Determination of the biaxial strain in the (100) plane required for a target density in La3In4Cl (I4/mcm)

Calculations at the PBEsol level with VASP were used to find the biaxial strain in the (100) plane for which the density of La3In4Cl (I4/mcm) equals 7.003 g/cm³ to within 0.020 g/cm³. The available settings are restricted to -4.5, -3, -1.5 and 0 %.

A first run at −3 % gave 7.297 g/cm³.

The value obtained so far was too high. Since stretching a crystal usually lowers its density, the search moved to 0 %, which gave 6.993 g/cm³. The target of 7.003 g/cm³ is thus met within the tolerance, and the search was concluded after two runs.